Search for the biaxial strain in the (001) plane at which Ti2Al2RhRu3 (P4/mmm) reaches a given strain normal to the plane

For Ti2Al2RhRu3 (P4/mmm), the biaxial strain in the (001) plane is varied until the strain normal to the plane comes to 0.8 % within 0.1 %. Runs use GPAW with PBEsol. Calculations can be run at -2, -1, +1 and +2 % and at no other settings.

Run 1 at +2 %: -1.3 %. With the value too low, the search moves toward -1 % because a crystal that is stretched in a plane usually gets thinner across it. That run gives 0.7 %. This meets the target 0.8 % within the tolerance. The search ends here, after two runs.